### A search over crystals that contain indium for a chosen value of formation energy

The question is which of 11 crystals that contain indium reaches a formation energy of -1.6275 eV/atom, within 0.0900 eV/atom. We answer it by calculating one candidate after the other with revPBE in SIESTA. We start from the mean atomic mass of the candidates, known in advance and given in the following table.

| candidate | structure | mean atomic mass (u) |
|---|---|---|
| RbZr2InO6 | I-42m | 48 |
| AlInO3 | cubic perovskite | 38 |
| InNi2 | P6_3/mmc | 77 |
| ScAlIn2O4 | P-3m1 | 46 |
| GaInSb2 | P3m1 | 107 |
| InNi6Sn | P4/mmm | 73 |
| AlIn4As2N3 | R3m | 68 |
| InCu3O2 | Pmma | 56 |
| ScInCu2O4 | P2/m | 44 |
| In2SiGeO7 | C2/m | 40 |
| GaInN2 | P3m1 | 53 |

A useful guide comes from earlier results for crystals that contain indium. Those with a higher mean atomic mass mostly have a higher formation energy, so we pick candidates with this in mind.

We begin with In2SiGeO7, for which the calculation gives -1.7717 eV/atom.

The value lies below the target. Moving to a higher mean atomic mass, we calculate ScInCu2O4, whose mean atomic mass is 44 u, and get -1.6373 eV/atom.

This crystal meets the requirement, which completes the search.